**Looking through crystals of four elements for the right longitudinal speed of sound**

Which of the 15 crystals of four elements has a longitudinal speed of sound of 3.3 km/s, give or take 0.2 km/s? I checked one candidate at a time with SevenNet-l3i5 calculations in SevenNet 0.13.0. For each candidate, the mean nearest-neighbour distance is known from previous calculations:

| candidate | structure | mean nearest-neighbour distance (Å) |
|---|---|---|
| Ga4Sb2AsP | R3m | 2.5046 |
| Mg2ZnSiO5 | Cmme | 1.8158 |
| CoNiRuSi6 | I4mm | 2.3363 |
| CsAlSiO4 | Pnc2 | 1.8436 |
| BaHf2PbO6 | P4/mmm | 2.2573 |
| Rb2Cd8As5P | Pm | 2.7853 |
| Bi8TeSe3O8 | C2/m | 2.5348 |
| CdPb5Se2S4 | C2/m | 2.8733 |
| HfTiSiC | R3m | 2.3154 |
| HfGeSn2O8 | P2/m | 2.0156 |
| NaNb2BiO6 | Fm-3m | 2.1955 |
| Zr2HfNb2N5 | I4mm | 2.2420 |
| ZrHf2NbO8 | C2/m | 2.0887 |
| Mg4ZrGeO8 | C2/m | 1.9808 |
| Mg3ZnGe4O12 | C2 | 1.8207 |

To choose, I relied on what earlier results show for crystals of four elements: where the mean nearest-neighbour distance is larger, the longitudinal speed of sound is mostly lower.

The first candidate was CsAlSiO4, and its longitudinal speed of sound came out as 5.2 km/s. Since the result was too high, I moved to a crystal with a larger mean nearest-neighbour distance, Zr2HfNb2N5 (2.2420 Å), and got 6.8 km/s. Against the rule of thumb, Zr2HfNb2N5 took the result further from the target, which shows that the mean nearest-neighbour distance isn't all that matters. With the result too high, CdPb5Se2S4 came next because of its larger mean nearest-neighbour distance (2.8733 Å). It gave 3.2 km/s. Since this is within the tolerance, this crystal is the answer, found after three runs.